Search over biaxial strain in the (0001) plane for a chosen density of NiCl2 (R-3m)

The target was a density of 3.54 g/cm³ for NiCl2 (R-3m), within 0.01 g/cm³, reached by varying the biaxial strain in the (0001) plane. The calculations used MACE-MPA-0+D3(BJ) in MACE. Runs were possible only at -4.5, -3, -1.5 and 0 %.

The first run, at 0 %, gave 3.45 g/cm³.

The last value came out too low. As stretching a crystal usually lowers its density, the appropriate side was clear, and -3 % produced 3.62 g/cm³.

A linear estimate from the last two runs put the target near -1.6 %. The run at -1.5 %, the closest setting available, gave 3.54 g/cm³.

As this lay within the tolerance, the search stopped here, having used three runs.